Among 8 crystals that contain potassium, the aim is to find a crystal with an elastic constant C33 of 21.8 GPa, within 2.0 GPa. The calculations use MACE-MPA-0 in MACE and treat one candidate at a time.

The table below collects the mean nearest-neighbour distance of the candidates, as found in earlier calculations.

```
candidate	structure	mean nearest-neighbour distance (Å)
K3IBr2	P-3m1	3.4108
KYMgN2	P-4m2	2.4031
KHgAs3O6	R3	1.9015
RbK2Cr2AgO8	P-3m1	1.9664
KGdTe2	R-3m	3.2467
KCa4AsO3	P-6m2	2.3895
KZn4SbO3	P-6m2	2.1518
KZn4PO3	P-6m2	2.1136
```

Since earlier results for crystals that contain potassium show that those with a larger mean nearest-neighbour distance mostly have a lower elastic constant C33, the mean nearest-neighbour distance of each candidate offered a guide to where its elastic constant C33 would lie. KZn4SbO3 is calculated first. Its elastic constant C33 is 62.6 GPa. The result is too high. Turning to a larger mean nearest-neighbour distance, the next candidate is KGdTe2 (3.2467 Å), which gives 43.9 GPa. This is above the target, and K3IBr2 is chosen next for its larger mean nearest-neighbour distance of 3.4108 Å. It yields 18.9 GPa. The search stops without a match. Based on the values obtained so far, a suitable crystal would need a mean nearest-neighbour distance from 3.2467 Å to 3.4108 Å, and no remaining candidate has one in that range. Of the crystals computed, K3IBr2 came nearest, with 18.9 GPa.